**Searching crystals that contain cadmium for a given band gap**

Which crystal, of 10 crystals that contain cadmium, reaches a band gap of 2.116 eV, within 0.100 eV? Candidates are calculated singly with GFN1-xTB in tblite.

Known values of the mean nearest-neighbour distance, from earlier calculations:

<table>
<tr><th>candidate</th><th>mean nearest-neighbour distance (Å)</th></tr>
<tr><td>CdW6SiSe6 (P-6)</td><td>2.641</td></tr>
<tr><td>Cd2Cu3AgI8 (C2)</td><td>2.709</td></tr>
<tr><td>CdAg2I4 (I-42m)</td><td>2.833</td></tr>
<tr><td>CdCu2I4 (I-42m)</td><td>2.700</td></tr>
<tr><td>CdAgC12 (P6/mmm)</td><td>1.725</td></tr>
<tr><td>NaCdC12 (P6/mmm)</td><td>1.668</td></tr>
<tr><td>LiCdC12 (P6/mmm)</td><td>1.651</td></tr>
<tr><td>CdCuAgI4 (I-4)</td><td>2.723</td></tr>
<tr><td>CdAg6Cl8 (Fm-3m)</td><td>2.649</td></tr>
<tr><td>Cd2CuAg3I8 (C2)</td><td>2.774</td></tr>
</table>

For crystals that contain cadmium, earlier results link a larger mean nearest-neighbour distance to a larger band gap in most cases, which helps pick the next candidate.

The first candidate is Cd2Cu3AgI8, with a band gap of 2.576 eV.

That is too high, so the next candidate has a smaller mean nearest-neighbour distance: CdW6SiSe6, at 2.641 Å. It gives 0.000 eV.

Below the target. CdCu2I4 has a larger mean nearest-neighbour distance, 2.700 Å, and gives 2.568 eV.

The result exceeds the target, so a crystal with a smaller mean nearest-neighbour distance follows. CdAg6Cl8, with 2.649 Å, gives 2.094 eV.

With 2.094 eV, CdAg6Cl8 meets the target of 2.116 eV.